Which of 14 crystals that contain arsenic has a Young's modulus of 25.04 GPa, within 3.00 GPa? We calculate the Young's modulus with PET-OMat-S+D3(BJ) in UPET, one candidate at a time. Earlier calculations give the volume per atom for every candidate, as shown in the following table.

```
candidate	volume per atom (Å³)
Ga3SbAsP (Imm2)	23.8
AlInAsP (P3m1)	24.1
GaAlAs2 (P-4m2)	22.9
As3PSe6 (Pm)	22.7
Cd2AsI (P3m1)	33.2
B2SbAs (P3m1)	15.8
Ga4In4Sb4AsP3 (P3m1)	27.5
Al3AsP2 (Imm2)	21.0
In2AsP (P3m1)	27.0
AlGaInSb2As (Pm)	28.8
AlGa7As6P2 (R3)	20.3
Ga4InAs4P (I-4)	23.3
GaIn3Sb3As (Aem2)	31.7
Ga2In2Sb2AsP (Pm)	27.9
```

Earlier results for crystals that contain arsenic show that those with a larger volume per atom mostly have a lower Young's modulus. We can use this to guide our choice.

The first candidate is Ga3SbAsP, and its Young's modulus comes out as 90.82 GPa. Too high. The next candidate should have a larger volume per atom, so we take GaIn3Sb3As, at 31.7 Å³, and get 56.81 GPa. We are above the target, so we go to Cd2AsI, whose volume per atom of 33.2 Å³ is larger. This gives 23.67 GPa. This is within the tolerance of the target, so this crystal is the one we were looking for.